Calculations with PBE in VASP, made for one candidate at a time, are used to identify which of 14 germanium-doped crystals that contain arsenic has a substitution energy of 0.299 eV, within 0.050 eV. The following table lists the change in volume per atom of each candidate, known from earlier calculations.

| candidate | crystal structure | defect | change in volume (%) |
|---|---|---|---|
| ScAlAs2 | R-3m | Ge-doped, cell of 28 atoms | 1.3 |
| In4SbAsP2 | R3m | Ge-doped, cell of 32 atoms | −0.6 |
| In2SbAs | P4mm | Ge-doped, cell of 32 atoms | −0.3 |
| Al2SbAs | P3m1 | Ge-doped, cell of 36 atoms | −1.5 |
| AlGaSbAs | R3m | Ge-doped, +2% biaxial strain in the (0001) plane, cell of 28 atoms | 0.6 |
| Ga2SbAs | R3m | Ge-doped, cell of 28 atoms | −0.1 |
| Al3AsN2 | Imm2 | Ge-doped, cell of 30 atoms | −0.5 |
| Al3InAs4 | P-43m | Ge-doped, cell of 32 atoms | 1.0 |
| Ga2AsP | R3m | Ge-doped, cell of 28 atoms | 1.3 |
| Al3GaSb2As2 | Fmm2 | Ge-doped, cell of 32 atoms | 0.7 |
| AlGa2SbAs2 | Cm | Ge-doped, cell of 36 atoms | −1.3 |
| V6SiAs | Pm-3 | Ge-doped, cell of 32 atoms | 0.2 |
| SnAs | rock salt | Ge-doped, cell of 32 atoms | −0.1 |
| Al4Sb2AsP | R3m | Ge-doped, cell of 32 atoms | 0.7 |

Guided by earlier results for germanium-doped crystals that contain arsenic, in which a larger change in volume per atom mostly came with a higher substitution energy, the search picks its candidates accordingly.

1. Calculation begins with Ge-doped Al3GaSb2As2, which gives 1.007 eV.
2. A smaller change in volume per atom is needed after this high result, and Ge-doped Al3AsN2, at −0.5 %, is calculated next, giving 0.132 eV.
3. A linear estimate puts the target at a change in volume per atom of about −0.3 %. Of the remaining crystals, Ge-doped In2SbAs is nearest, at −0.3 %, and it yields 0.276 eV.

Since its value falls within the tolerance, this crystal is the one sought.